You wanted to know what pressure brings the linear thermal expansion coefficient at 300 K of Na2O (antifluorite) to 15.03 ×10⁻⁶/K, give or take 0.60 ×10⁻⁶/K. I ran PBEsol calculations in Quantum ESPRESSO to find out. Bear in mind that the only settings available for runs are 0, 2.5, 5 and 7.5 GPa.

The first run, at 0 GPa, gave 26.52 ×10⁻⁶/K. The first run used a setting at one end of the range, and its result was too high. That leaves only the settings on one side, so I tried 2.5 GPa next, which gave 21.66 ×10⁻⁶/K. A linear estimate from the last two points puts the target at roughly 5.9 GPa, so the next run was at 5 GPa, the closest available setting, giving 17.31 ×10⁻⁶/K. The last step helped but fell short, so the next run went further, to 7.5 GPa. The result was 15.36 ×10⁻⁶/K. That falls within the tolerance, so no further runs were needed.